## The effective electron mass of LuYTa2O8 (P2) as a function of biaxial strain in the (010) plane

The task is to find the biaxial strain in the (010) plane at which LuYTa2O8 (P2) has an effective electron mass of 1.895 mₑ, to within 0.002 mₑ. Calculations with SCAN, run in VASP 6.6.1, are used for this. Structural relaxation preceded the calculations and was done with r2SCAN. For this question, the available settings are -2.4, -1.2, 0, +1.2 and +2.4 % only.

The search starts at 0 %. The result there is 1.860 mₑ.

The target is higher than this. A second run, at -1.2 %, is needed to see in which direction to proceed, and it gives 1.800 mₑ.

From a linear estimate based on the last two runs, the target should be reached at roughly +0.7 %. The nearest available setting is +1.2 %, so the next run is made there. It gives 1.889 mₑ.

The value moved toward the target without reaching it, so we continue to +2.4 %. The result is 1.894 mₑ.

This agrees with the target of 1.895 mₑ to within the tolerance, which ends the search after four runs.